Among 15 crystals of the CsCl type, we look for one whose density comes to 6.33 g/cm³, with a tolerance of 0.50 g/cm³. We compute the density candidate by candidate, using PBE in VASP. Before the search, we collect the known mean atomic mass of every candidate in a table.

```json
[
  {"candidate": "OsTe", "mean atomic mass (u)": 158.91},
  {"candidate": "MgAu", "mean atomic mass (u)": 110.64},
  {"candidate": "GaW", "mean atomic mass (u)": 126.78},
  {"candidate": "ZnRe", "mean atomic mass (u)": 125.80},
  {"candidate": "CdMo", "mean atomic mass (u)": 104.18},
  {"candidate": "MoPb", "mean atomic mass (u)": 151.57},
  {"candidate": "FeCo", "mean atomic mass (u)": 57.39},
  {"candidate": "BeBi", "mean atomic mass (u)": 109.00},
  {"candidate": "KAl", "mean atomic mass (u)": 33.04},
  {"candidate": "GaO", "mean atomic mass (u)": 42.86},
  {"candidate": "CsCl", "mean atomic mass (u)": 84.18},
  {"candidate": "CuPd", "mean atomic mass (u)": 84.98},
  {"candidate": "ZnH", "mean atomic mass (u)": 33.19},
  {"candidate": "HfMo", "mean atomic mass (u)": 137.22},
  {"candidate": "NaSc", "mean atomic mass (u)": 33.97}
]
```

Earlier results for crystals of the CsCl type show that those with a higher mean atomic mass mostly have a higher density. I use this to guide the choice.

For the first candidate, MoPb, we obtain 12.66 g/cm³. This is above the target, so we pick a crystal with a lower mean atomic mass next: CuPd, with a mean atomic mass of 84.98 u. It gives 10.34 g/cm³. With the result above the target, we turn to a lower mean atomic mass. The candidate GaO has a mean atomic mass of 42.86 u and gives 6.25 g/cm³. The result falls within the tolerance, so this is the crystal the search is after.